# Finding the biaxial strain in the (11-20) plane that gives LaB2 (P6/mmm) the wanted minimum optical phonon frequency

For LaB2 (P6/mmm), we search for the biaxial strain in the (11-20) plane that gives a minimum optical phonon frequency of 256.70 cm⁻¹ within 2.00 cm⁻¹, calculating each setting with PBEsol in VASP 6.6.1. Keep in mind that calculations are available only at -1.5, 0, +1.5 and +3 %, so the answer has to be one of these settings.

The first run, at 0 %, gives 282.17 cm⁻¹. Too high. To learn which direction helps, we make a second run at −1.5 % and obtain 298.08 cm⁻¹. From the last two runs, a linear estimate gives roughly +2.4 %. The closest available choice is +3 %, where we find 257.86 cm⁻¹. The target is met within the tolerance, and the search is complete.